The question was at which biaxial strain in the (0001) plane the volume per atom of SiGe (P6_3mc) reaches 20.9 Å³, within 0.1 Å³. We answered it with PBEsol calculations in GPAW. The possible settings were -4.5, -3, -1.5 and 0 %, and runs were restricted to these.

The first run, at −4.5 %, gave 19.9 Å³. Because stretching a crystal usually gives it more volume and the last result was too low, the next setting followed directly: −1.5 %. Its run gave 20.9 Å³. With that, the target was met and the search was closed.